Which of these 8 crystals of space group Pm-3n has a band gap of 1.1 eV, give or take 0.1 eV? One candidate at a time, PBE calculations in the unnamed code answer that.

For each candidate, the shortest interatomic distance is available from earlier calculations:

| candidate | shortest distance (Å) |
|---|---|
| V3Si | 2.35 |
| AlN | 1.90 |
| GaAs | 2.51 |
| Ge | 2.71 |
| ZnO | 2.00 |
| Mo3Si | 2.45 |
| InP | 2.59 |
| GaN | 1.97 |

The choice is guided by a trend seen in earlier results for crystals of space group Pm-3n: a larger shortest interatomic distance mostly goes with a smaller band gap.

Starting with V3Si, the result is 0.0 eV. The value falls short, so the choice falls on ZnO, which has a smaller shortest interatomic distance of 2.00 Å. It gives 1.1 eV. Close enough: this is the crystal that was wanted.